Using VASP 6.6.1 with PBEsol, several runs were made to find the strain along [110] under uniaxial stress at which HfO2 (P4_2/mnm) has an effective hole mass of 2.00 mₑ, allowing a difference of 0.01 mₑ. It should be kept in mind that runs are possible only at 0, +1, +2 and +3 %.

The first run, at 0 %, gives 1.94 mₑ. Since the first result was too low and it came from the setting at the very end of the range, the search had to move in the only direction left. This led to +2 %, which gave 2.04 mₑ. The last two results suggest, using a straight line, that the target lies at about +1.2 %. The run at +1 %, the nearest available setting, gives 2.00 mₑ. This is within the tolerance of the target, so the search ends here.